### Screening crystals of space group Fm-3m by elastic constant C12

The task is to find which of 8 crystals of space group Fm-3m has an elastic constant C12 of 84.95 GPa, to within 2.00 GPa. Calculations with PW91 in VASP 6.6.1 give the elastic constant C12 of one candidate at a time. Previous calculations fix the mean nearest-neighbour distance of every candidate. The table below gathers these results.

| candidate | mean nearest-neighbour distance (Å) |
|---|---|
| SrSn2PbO6 | 2.2272 |
| Li3Ag | 2.7995 |
| Li3Y | 3.1147 |
| Li3Zn | 2.7758 |
| YCd3 | 3.1130 |
| Li3Cd | 2.8796 |
| SrCaSn2O6 | 2.2135 |
| Li3Au | 2.7317 |

The search draws on a trend among crystals of space group Fm-3m: in earlier results, those with a larger mean nearest-neighbour distance mostly show a lower elastic constant C12.

First in line is Li3Y, with a calculated elastic constant C12 of 23.90 GPa. Too low, so we pick a crystal with a smaller mean nearest-neighbour distance. The choice is SrSn2PbO6, at 2.2272 Å, which gives 86.13 GPa. This meets the target of 84.95 GPa, so this crystal is the one sought.